### Identifying a crystal with the target volume per atom among crystals of two elements

We search 10 crystals of two elements for a volume per atom of 28.2 Å³, within 0.8 Å³, with one BLYP+D3(BJ) calculation in VASP 6.6.1 per candidate. The table gives the known mean atomic mass of each candidate.

```
candidate    structure  mean atomic mass (u)
Bi2Se3            R-3m                 131.0
PbS               Cmcm                 119.6
CuO               Cccm                  39.8
ScAl3       Cu3Au type                  31.5
InP        zinc blende                  72.9
HfH3        Cu3Au type                  45.4
ZnO           wurtzite                  40.7
HfH3            I4/mmm                  45.4
WC           rock salt                  97.9
PtTe       zinc blende                 161.3
```

Among crystals of two elements, a higher mean atomic mass has mostly gone with a larger volume per atom in earlier results. The choice is guided by this.

For the first candidate, WC, the volume per atom is 10.4 Å³.

This is too low, so a crystal with a higher mean atomic mass follows: Bi2Se3 (131.0 u), which gives 28.4 Å³.

This result is within tolerance of the target, so this is the crystal sought.